Finding the share of Se replaced by S at which Ga2TeSe2 (I4_1md) reaches the wanted transverse speed of sound

The task is to find the share of Se replaced by S giving Ga2TeSe2 (I4_1md) a transverse speed of sound of 1.80 km/s, to within 0.02 km/s. Runs are done with PBEsol in VASP. Runs are possible only at 0, 25, 50, 75 and 100 %.

We start at 25 % and obtain 1.87 km/s. The value is too high, but a single run cannot tell which way to move. At 0 % we get 1.79 km/s.

That lies within tolerance of the target of 1.80 km/s. The search ends after two runs. By interpolation, the value would be exactly 1.80 km/s at about 3.1 %.